We ask at which biaxial strain in the (100) plane the volume per atom of In2AsP (Pm) reaches 27.6 Å³ within 0.1 Å³, and answer this with r2SCAN calculations in VASP. We compute this quantity only at 0, +0.5, +1 and +1.5 %.

We start at 0 % and obtain 27.1 Å³.

The value so far is too low. Since stretching a crystal usually gives it more volume, the next run uses +1 %, which gives 27.4 Å³.

From a linear estimate, the target lies at about +1.67 %. The nearest setting we can use is +1.5 %, and it yields 27.6 Å³.

This run satisfies the tolerance and completes the search.